The target is a volume per atom of 17.07 Å³ ± 0.01 Å³ for MnCr4FeS8 (F-43m). The required strain along [110] under uniaxial stress is found from PBEsol runs in GPAW. The accessible settings are restricted to -3, -2, -1 and 0 %.

The run at 0 % returns 17.27 Å³.

The value is too high. Since stretching a crystal usually gives it more volume, the next setting is -2 %, which gives 17.14 Å³.

A linear estimate from the last two runs points to about -3.1 %. We run the nearest setting, -3 %, and obtain 17.07 Å³.

The result lies within tolerance, so the search stops after three runs.

Runs are summarized below in the sequence in which they were carried out.

```
strain (%),volume per atom (Å³)
0,17.27
-2,17.14
-3,17.07
```